How the biaxial strain in the (0001) plane sets the density of Sn2Se3S (P-3m1)

Suppose we need the density of Sn2Se3S (P-3m1) to be 5.745 g/cm³, to within 0.020 g/cm³. At which biaxial strain in the (0001) plane does that happen? Calculations with PBE+D3(BJ) in VASP 6.6.1 can tell us. In this tutorial, the only settings we can run are -3, -1.5, 0, +1.5 and +3 %.

Starting at −3 %, the result is 5.841 g/cm³.
So far the value is too high. Since stretching a crystal usually lowers its density, the next setting should lie on the side this points to, so we try −1.5 %. It gives 5.739 g/cm³.
Here the result matches the target of 5.745 g/cm³ within the tolerance, and the search ends.